The defect formation energy of point defects in crystals that contain barium: a targeted search

Aim of this experiment: find, among 14 point defects in crystals that contain barium, one with a defect formation energy of 4.58 eV (tolerance 0.20 eV). Method: PBEsol in Quantum ESPRESSO, one candidate after the other.

Earlier calculations already give the outward shift of the neighbours for every candidate. These values are collected in the following table.

```
candidate   crystal structure                                       defect  mean outward shift of neighbours (Å)
BaSr2O3                 P-3m1   O vacancy (next to 6 Sr), cell of 23 atoms                                  0.09
BaCl2                    Pnma  Cl vacancy (12-fold site), cell of 23 atoms                                 −0.06
BaMnO3               P6_3/mmc   Ba vacancy (site 1 of 2), cell of 39 atoms                                  0.01
BaTi2Sb2S              P4/mmm                 Ba vacancy, cell of 23 atoms                                 −0.09
BaZr2PbO6                Amm2    O vacancy (6-fold site), cell of 29 atoms                                  0.11
BaTi2PbO6                P4mm                 Ti vacancy, cell of 29 atoms                                  0.24
BaS                 rock salt                  S vacancy, cell of 31 atoms                                  0.07
Ba3TiAl2O8                 Cm    O vacancy (site 8 of 8), cell of 27 atoms                                 −0.08
Ba2ZrTiO6               Fm-3m          Ti-on-Ba antisite, cell of 30 atoms                                 −0.04
Ba3ZrRu2O9           P6_3/mmc                 Ru vacancy, cell of 29 atoms                                  0.10
Ba2ZrPbO6               Fm-3m          Pb-on-Ba antisite, cell of 40 atoms                                  0.00
Ba                        bcc                 Ba vacancy, cell of 31 atoms                                 −0.16
BaSrNb2O6              P4/mmm    O vacancy (site 3 of 3), cell of 29 atoms                                  0.01
BaSrTi2O6                P4mm    O vacancy (site 2 of 4), cell of 29 atoms                                  0.10
```

Previous results for point defects in crystals that contain barium suggest a rule we can use here: a larger outward shift of the neighbours mostly comes with a higher defect formation energy. We pick candidates accordingly. We begin with the Ba vacancy in Ba. Result: 1.16 eV. We are below the target and go to a larger outward shift of the neighbours: the calculation for the Ti-on-Ba antisite in Ba2ZrTiO6, with an outward shift of the neighbours of −0.04 Å, yields 3.34 eV. The value falls short of the target. A candidate with a larger outward shift of the neighbours is the Ba vacancy in BaMnO3 (0.01 Å), and its result is 7.74 eV. That is too high, so a crystal with a smaller outward shift of the neighbours is next: the Pb-on-Ba antisite in Ba2ZrPbO6, with an outward shift of the neighbours of 0.00 Å. It gives 4.53 eV. The search is complete: this is the crystal we were after, found after four runs.